Selecting from films that contain scandium by their densities of states near the Fermi level

The task is to find, among 12 films that contain scandium, one whose density of states near the Fermi level is 0.997 states/eV per atom within 0.030 states/eV per atom. Candidates are calculated one by one with PBEsol, using VASP 6.6.1. Earlier calculations give the mean nearest-neighbour distance of each candidate, as listed in the following table.

```
candidate,crystal structure,film,mean nearest-neighbour distance (Å)
Sc2ZnAgGe2(10-10),–,"8 Å, Zn at the surface",2.65
LuSc2N3(10-10),P-3m1,8.4 Å,2.08
Mg3Sc3Al2(111),–,"10 Å, Mg at the surface",3.01
ScCu2IN2(11-20),P-6m2,8.1 Å,2.08
ScZrGa2(110),Pmmm,4.8 Å,2.85
LaScGe(100),I4/mmm,8.6 Å,2.90
Sc2Al(10-10),P6_3/mmc,12.6 Å,2.85
ScBi(110),rock salt,8.4 Å,2.93
MgScAg2(110),–,"10 Å, Mg at the surface",2.85
LaSc2S3(110),–,"11 Å, La at the surface",2.56
ScTaAlGa(110),–,"7 Å, Al at the surface",2.72
ScN(110),rock salt,7.9 Å,2.15
```

Within films that contain scandium, earlier results show the density of states near the Fermi level mostly rising as the mean nearest-neighbour distance does, so that a larger mean nearest-neighbour distance points to a higher density of states near the Fermi level. This guides the selection. A first calculation, for LaSc2S3(110), yields a density of states near the Fermi level of 0.571 states/eV per atom. Being too low, the value points to a larger mean nearest-neighbour distance. Accordingly, ScBi(110) (2.93 Å) is calculated next, giving 0.403 states/eV per atom. The step to ScBi(110) did not bring the value closer to the target, despite the rule of thumb. Evidently the mean nearest-neighbour distance is not the only factor, and the search proceeds. With the last value too low, Mg3Sc3Al2(111) is taken next, as its mean nearest-neighbour distance (3.01 Å) is larger. The calculation yields 1.010 states/eV per atom. That matches the target of 0.997 states/eV per atom within the tolerance, so this is the crystal that was looked for.